Searching over the strain along [11-20] under uniaxial stress for a wanted volume per atom in Mg2TiSiO6 (R3)

The question is at what strain along [11-20] under uniaxial stress the volume per atom of Mg2TiSiO6 (R3) equals 9.697 Å³, give or take 0.010 Å³. Each run is a PET-OMat-S calculation in UPET. Keep in mind that runs are restricted to -2.4, -1.2, 0, +1.2 and +2.4 %.

The first run, at 0 %, gives 9.575 Å³.

We are too low at the moment. Since stretching a crystal usually gives it more volume, +2.4 % is the sensible next step. It comes out at 9.692 Å³.

That is within the tolerance, so the search stops here.